HSE06@PBE calculations in GPAW locate the biaxial strain in the (0001) plane that gives SnSe2 (CdI2 type) a band gap of 0.982 eV, within 0.007 eV. Before these runs, PBE+D3(BJ) relaxes each crystal structure. We can run calculations only at -2, -1, 0, +1 and +2 %.

Starting at 0 %, the result is 0.925 eV.

With the value too low and only one run done, we test -1 % to find the direction. It returns 0.987 eV.

That result meets the tolerance, and the search ends after two runs.

Interpolating the results gives about -0.92 % for exactly 0.982 eV.